Let us find, among 12 crystals that contain arsenic, one whose transverse speed of sound is 3.5 km/s within 0.1 km/s. We calculate the candidates one by one with MACE-MPA-0 in MACE 0.3.16. Earlier calculations give the mean nearest-neighbour distance for each candidate, as listed here.

| candidate | mean nearest-neighbour distance (Å) |
|---|---|
| Al3AsPN (P3m1) | 2.155 |
| SrTiNiAs2 (I-4m2) | 2.647 |
| In4SbAs2P (Pm) | 2.659 |
| B8Sb4AsP3 (I-4m2) | 2.079 |
| PdGeAs (half-Heusler) | 2.640 |
| CaHfAs2 (R-3m) | 2.792 |
| ScAlAsN (P3m1) | 2.085 |
| Ta3Nb3As2P4 (Cm) | 2.530 |
| B5Sb2AsP2 (R3m) | 2.051 |
| Ga2In2SbAsP2 (Pmm2) | 2.515 |
| Li2TaAsO6 (R-3) | 1.902 |
| Al2In4B2SbAs7 (Amm2) | 2.382 |

This trend holds for crystals that contain arsenic in earlier results: a larger mean nearest-neighbour distance mostly comes with a lower transverse speed of sound. It helps us decide which candidate to try.

We start with Al2In4B2SbAs7, which gives 2.1 km/s.

Since the result is too low, Li2TaAsO6 comes next. Its mean nearest-neighbour distance of 1.902 Å is smaller. The calculation gives 4.2 km/s.

Using a linear estimate through the last two points, we aim for a mean nearest-neighbour distance of about 2.062 Å. That leads us to B5Sb2AsP2, with 2.051 Å, and the result is 3.5 km/s.

That matches the target of 3.5 km/s, so the search ends with this crystal.